We looked for the strain along [001] under uniaxial stress at which the uniaxial stress of ZrTi3N4 (C2/m) comes to -2.95 GPa, allowing a tolerance of 0.60 GPa. Each run used WC in SIESTA. Bear in mind that we can only look at -1.5, -0.75, +0.75 and +1.5 %, since those are the settings for which runs can be done here.

A first calculation at +0.75 % yields 2.88 GPa. The value so far is too high. Since more stretching needs more tensile stress, the next setting to try is -1.5 %, which gives -5.83 GPa. From the last two runs, a linear estimate places the target at about -0.76 %. At -0.75 %, the closest available setting, the result is -2.88 GPa. The search is finished: the result lies within the tolerance, reached in three runs.